This section identifies which of 9 crystals of space group C2 reaches a formation energy of −0.37 eV/atom to within 0.03 eV/atom. Each candidate is calculated in turn with PET-OMat-S in UPET.

For each candidate, the mean nearest-neighbour distance from earlier calculations is given below.

```
candidate     mean nearest-neighbour distance (Å)
TiTa2Si3Ge3                                  2.62
Al2Ga2SbAsP2                                 2.44
TaNb2Al2W3                                   2.62
Hf2Nb4C5                                     2.18
CuAuSn4Pb4                                   2.85
Zn2Ge2As3P                                   2.42
MgGa2Se2S2                                   2.38
YAlN2                                        1.97
In2SeS2                                      2.62
```

Among crystals of space group C2, a larger mean nearest-neighbour distance mostly goes with a higher formation energy, according to earlier results. The search uses this trend.

1. CuAuSn4Pb4 is calculated first and gives a formation energy of −0.01 eV/atom.
2. The value is too high. We therefore turn to TiTa2Si3Ge3, whose mean nearest-neighbour distance is smaller at 2.62 Å, and obtain −0.37 eV/atom.

With a result matching −0.37 eV/atom, this crystal is the one sought, identified after two runs.